We are looking for a crystal among 11 crystals that contain gold with a phonon-limited electron mobility at 300 K of 324.31 cm²/(V s), give or take 10.00 cm²/(V s). Each candidate is calculated in turn with r2SCAN in VASP 6.6.1. The mobility also draws on other calculations: HSE06 bands from VASP, and GGA electron–phonon couplings from Quantum ESPRESSO.

From previous calculations, we already know the effective electron mass of every candidate. They are listed below.

<table>
<tr><th>candidate</th><th>structure</th><th>electron mass (mₑ)</th></tr>
<tr><td>ZrGaAu</td><td>half-Heusler</td><td>0.447</td></tr>
<tr><td>ZrAlAu</td><td>half-Heusler</td><td>0.402</td></tr>
<tr><td>Ca2AuP</td><td>Heusler</td><td>0.166</td></tr>
<tr><td>HfInAu</td><td>half-Heusler</td><td>0.360</td></tr>
<tr><td>ScAuO2</td><td>R-3m</td><td>0.627</td></tr>
<tr><td>TiAlAu</td><td>half-Heusler</td><td>0.732</td></tr>
<tr><td>Ba2AuN</td><td>R3m</td><td>0.444</td></tr>
<tr><td>HfAlAu</td><td>half-Heusler</td><td>0.384</td></tr>
<tr><td>HfGaAu</td><td>half-Heusler</td><td>0.423</td></tr>
<tr><td>AlAuS2</td><td>R-3m</td><td>0.319</td></tr>
<tr><td>TiGaAu</td><td>half-Heusler</td><td>0.807</td></tr>
</table>

The choice is guided by a trend seen in earlier results for crystals that contain gold: the ones with a larger effective electron mass mostly have a lower phonon-limited electron mobility at 300 K.

Starting with TiGaAu, we get 212.51 cm²/(V s). The result is below the target, so we move to a smaller effective electron mass and try ScAuO2, at 0.627 mₑ. It gives 117.02 cm²/(V s). ScAuO2 does not follow the rule of thumb: its result moved away from the target. So the effective electron mass is not everything, and we continue. Since that falls short, we go for a smaller effective electron mass. HfAlAu, with an effective electron mass of 0.384 mₑ, gives 365.57 cm²/(V s). Drawing a straight line through the last two points, the target should be near an effective electron mass of 0.424 mₑ. We take HfGaAu (0.423 mₑ), the nearest one left, and get 331.31 cm²/(V s). The result falls inside the tolerance, so this crystal is the one we were after.